Reaching a wanted transverse strain in SiO2 (P4_12_12): a scan of the strain along [110] under uniaxial stress

For SiO2 (P4_12_12), the strain along [110] under uniaxial stress is varied until the transverse strain reaches -0.032 % within 0.008 %, with each run calculated by PBE in VASP. The choice is limited to -2, -1, +1 and +2 %, because runs were possible only at these settings.

A first run at +2 % results in 0.128 %. With the first run at the limit of the range and its value too high, only the settings on the far side were left to try. -1 % came next and gave -0.006 %. The last two runs give a linear estimate of about -1.6 %. The nearest setting to this is -2 %, where the result is -0.029 %. The difference from the target is within the tolerance, and the search was complete after three runs.